Biaxial strain in the (0001) plane needed for a chosen mean nearest-neighbour distance in WSeS (P-6m2)

We looked for the biaxial strain in the (0001) plane at which the mean nearest-neighbour distance of WSeS (P-6m2) comes to 2.447 Å, allowing a tolerance of 0.002 Å. Each run used GFN1-xTB in tblite. Calculations are available only at the following settings: -2.4, -1.2, 0, +1.2 and +2.4 %.

A first calculation at 0 % yields 2.460 Å. The value so far is too high. Since stretching a crystal usually moves its atoms apart, the next setting to try is -2.4 %, which gives 2.446 Å. That meets the target within the tolerance, which ends the search after two runs. By interpolation between the runs, the value would equal 2.447 Å at roughly -2.23 %.